Which of the phosphorus-doped crystals has the wanted substitution energy?

Here it is shown how one of 10 phosphorus-doped crystals can be found with a substitution energy within 0.300 eV of 6.637 eV. Each calculation is made with MACE-MPA-0 in MACE and covers a single candidate. The table below gives the change in volume per atom for each candidate, as obtained in earlier calculations.

| candidate | crystal structure | defect | change in volume (%) |
|---|---|---|---|
| Sr2RuO4 | I4/mmm | P-doped, cell of 35 atoms | 3.4 |
| SiGe | wurtzite | P-doped, cell of 48 atoms | -0.8 |
| CdTe | zinc blende | P-doped, cell of 32 atoms | -2.4 |
| Ti3CrN4 | P4/mmm | P-doped, cell of 32 atoms | 3.4 |
| ZnGeAs2 | I-42d | P-doped, cell of 32 atoms | -0.9 |
| BeCd5Se3S3 | P3m1 | P-doped, cell of 48 atoms | 0.3 |
| Si2N2O | Cmc2_1 | P-doped, cell of 30 atoms | 1.4 |
| TiO2 | Pnma | P-doped, cell of 24 atoms | 6.3 |
| WSi2 | P6_222 | P-doped, cell of 27 atoms | -0.1 |
| Al2SbAs | P3m1 | P-doped, cell of 36 atoms | -0.7 |

The choice of candidates can be guided by earlier results for phosphorus-doped crystals. In those, the substitution energy was mostly higher when the change in volume per atom was larger. First, P-doped Si2N2O is calculated, and a value of 6.323 eV is found. This result is too low, so a crystal with a larger change in volume per atom is chosen next: P-doped Sr2RuO4, whose change in volume per atom is 3.4 %. It gives 4.444 eV. For P-doped Sr2RuO4, the result moved away from the target rather than towards it. It can be seen that change in volume per atom is not the only thing that matters. The search is therefore carried on. A larger change in volume per atom should bring the value up, so P-doped TiO2 is chosen, with 6.3 %. Its result is 6.513 eV. Since the result is close enough to the target, 6.637 eV, this crystal is taken as the answer.